## The band gap of SiGeSn2O8 (Cmm2) as a function of strain along [001] under uniaxial stress

At which strain along [001] under uniaxial stress does the band gap of SiGeSn2O8 (Cmm2) reach 1.37 eV, within 0.03 eV? We answered this with calculations using PBE+D3(BJ) in CP2K 2026.2. Calculations are available only at -4.5, -3, -1.5 and 0 %, so the answer is limited to these settings.

At 0 %, the starting point, the result is 1.00 eV. With the first run at an extreme setting giving too low a value, there was only one way to go, and -1.5 % was run next, giving 1.15 eV. A linear estimate from the last two runs points to about -3.7 %. We used -3 %, as near to this as possible, and found 1.29 eV. The last two runs, joined by a straight line, suggest roughly -3.9 %, and the nearest setting we could use, -4.5 %, yields 1.44 eV. Since the target of 1.37 eV lies between the results for -4.5 % and -3 %, which are neighbours among the available settings, and neither is within the tolerance, the search finds no suitable setting. The best is -4.5 % with 1.44 eV. A straight line through both results meets the target near -3.8 %.